Candidates from a set of 14 crystals that contain yttrium are calculated in turn, with LDA (VWN) in FLEUR MaX-R8.1, until one has a band gap within 0.20 eV of 6.75 eV. The geometries come from an earlier relaxation with PBE.

Listed below is the mean atomic mass, already available, for each candidate.

\begin{tabular}{lrr}
\hline
candidate & structure & mean atomic mass (u) \\
\hline
Y3AlN4 & P-43m & 43.7 \\
YZnTlC2 & P-4m2 & 76.5 \\
KYF4 & R-3m & 34.0 \\
YGaN2 & P4/mmm & 46.7 \\
YAlGaN3 & Imm2 & 37.9 \\
NdY & R-3m & 116.6 \\
LiY6In & P-6m2 & 81.9 \\
YAlInN3 & P3m1 & 45.5 \\
Y2O3 & R-3c & 45.2 \\
YNi2Si2 & I4/mmm & 52.5 \\
YGaN2 & Pmc2\_1 & 46.7 \\
YAlGaN3 & P3m1 & 37.9 \\
Y3GaN4 & P3m1 & 49.1 \\
YVSe2O2 & P-4m2 & 55.0 \\
\hline
\end{tabular}

Earlier results for crystals that contain yttrium show that those with a higher mean atomic mass mostly have a smaller band gap. This guides the choice. For the first candidate, YZnTlC2, the calculated band gap is 0.00 eV. The value lies below the target. Next comes KYF4, which has a lower mean atomic mass, namely 34.0 u, and gives 6.76 eV. This is the crystal sought. The search ends after two runs.